# Searching crystals that contain antimony for a target band gap

Among 9 crystals that contain antimony, we look for a band gap of 1.5 eV, give or take 0.1 eV. The candidates are calculated one after another using HSEsol in VASP. Before these calculations, all structures had been relaxed with LDA.

The table below gives the known mean atomic mass of each candidate.

| candidate | mean atomic mass (u) |
|---|---|
| InSb (zinc blende) | 118 |
| GaInSbAs (P3m1) | 95 |
| Ba2TaSbO6 (Fm-3m) | 67 |
| GaAlSb2 (P3m1) | 85 |
| Al2InSb3 (P3m1) | 89 |
| In4Sb3P (P-43m) | 107 |
| GeSb2Te4 (I-4m2) | 118 |
| AlGaIn2Sb4 (R3m) | 102 |
| ZnSnSb2 (I-42d) | 107 |

Among crystals that contain antimony, a higher mean atomic mass has mostly gone with a smaller band gap in earlier results, which helps us decide what to try. For ZnSnSb2, the first candidate, we obtain 0.7 eV. Too low. We move to Al2InSb3, whose mean atomic mass is lower at 89 u, and get 1.5 eV. With this result within the tolerance, we have found our crystal after two runs in total.